### Data on ScGa2InN4 (P3m1): volume per atom versus strain along [0001] under uniaxial stress

The aim here is to find the strain along [0001] under uniaxial stress at which the volume per atom of ScGa2InN4 (P3m1) reaches 13.117 Å³ within 0.006 Å³, using PBEsol calculations in the unnamed plane-wave code. Runs are available at -1, -0.5, 0, +0.5 and +1 % and at no other settings, which means the setting in question can only be one of these.

The first run, at −0.5 %, gives 13.056 Å³. It is known that stretching a crystal usually gives it more volume. With the current value too low, this pointed the search toward 0 %, and the run there gave 13.085 Å³.

From a straight line through the last two runs, the target should be reached at about +0.55 %. The next run is therefore made at +0.5 %, the nearest setting available, and gives 13.115 Å³. Since the value is within the tolerance, the search ends at this run, having used three runs in total.